**Picking one of the crystals that contain nitrogen to match a band gap**

Question: which of 8 crystals that contain nitrogen has a band gap of 0.69 eV, within 0.08 eV? Band gap was calculated one candidate at a time with HSE06 in VASP 6.6.1. Before these calculations, all crystal structures were relaxed with PBEsol.

Mean atomic mass is available for all candidates beforehand:

| candidate | structure | mean atomic mass (u) |
|---|---|---|
| ZnSnN2 | R3m | 53 |
| NaTiCuN2 | P-4m2 | 32 |
| Al4Ga2As5N | P3m1 | 53 |
| ZrSi5N8 | I-4 | 25 |
| ZrCrN2 | P4/mmm | 43 |
| Hf3TiN4 | P4/mmm | 80 |
| ScGaN2 | Imma | 36 |
| Cd3BN3 | P4/mmm | 56 |

Earlier results for crystals that contain nitrogen show that those with a higher mean atomic mass mostly have a smaller band gap. That guides the choice here.

Cd3BN3 first: 0.00 eV. The result is too low. ZnSnN2, whose mean atomic mass is 53 u and so lower, gives 0.00 eV. Since the value is too low, a lower mean atomic mass is needed. ZrCrN2, with 43 u, gives 0.00 eV. Too low, so next a crystal with a lower mean atomic mass: ScGaN2 (36 u), which gives 1.26 eV. Result after four runs: no hit. Based on the values so far and the search rule, the crystal being sought should have a mean atomic mass between 36 u and 43 u, but none of the untried candidates falls in that range. Closest was ScGaN2 at 1.26 eV.